### Finding the biaxial strain in the (001) plane that gives Si5SnC6 (Pm) a target mean nearest-neighbour distance

Which biaxial strain in the (001) plane gives Si5SnC6 (Pm) a mean nearest-neighbour distance of 1.9039 Å, to within 0.0010 Å? Runs with PET-MAD-S 1.6 in UPET settle the question. You can run the calculation only at -1.5, -0.75, 0, +0.75 and +1.5 %.

You start at 0 % and obtain 1.8989 Å.

So far the result is too low. We know that stretching a crystal usually moves its atoms apart. This tells us which side to search, and the next run uses +1.5 %, which gives 1.9073 Å.

From a linear estimate, the target lies at about +0.89 %. You run the nearest setting, +0.75 %, which gives 1.9037 Å.

With 1.9037 Å at +0.75 %, the target is met, and the search ends after three runs.

Here are all the runs so far, listed in the order in which they were done.

| strain (%) | mean nearest-neighbour distance (Å) |
|---|---|
| 0 | 1.8989 |
| 1.5 | 1.9073 |
| 0.75 | 1.9037 |